Aim of this experiment: find, among 12 crystals that contain silver, one with a density of 5.46 g/cm³ (tolerance 0.20 g/cm³). Method: LDA in VASP, one candidate after the other.

Each candidate is listed below with its mean atomic mass, which is known in advance.

\begin{tabular}{lr}
\hline
candidate & mean atomic mass (u) \\
\hline
LiAg2Au (I4/mmm) & 104.9 \\
Li2AgBi (P4/mmm) & 82.7 \\
AlAg2Sn (P-6m2) & 90.4 \\
InCu4Ag (F-43m) & 79.5 \\
AgAu2Sn (P-6m2) & 155.1 \\
TaAlAgIr (F-43m) & 127.0 \\
Cu3Ag (Cu3Au type) & 74.6 \\
CoAg (WC type) & 83.4 \\
ScAgO2 (P3m1) & 46.2 \\
TiGa2Ag (P4/mmm) & 73.8 \\
InAg (P4/mmm) & 111.3 \\
NiCu2Ag (P4/mmm) & 73.4 \\
\hline
\end{tabular}

Among crystals that contain silver, a higher mean atomic mass mostly goes with a higher density, as earlier results show. We use this to choose which candidate to calculate.

The first calculation, for AgAu2Sn, gives 12.52 g/cm³. The result is above the target. We therefore choose a candidate with a lower mean atomic mass, namely NiCu2Ag (73.4 u), and obtain 10.16 g/cm³. We are above the target and go to a lower mean atomic mass: the calculation for ScAgO2, with a mean atomic mass of 46.2 u, yields 5.33 g/cm³. Hence this crystal is the one we set out to find, and the search ends.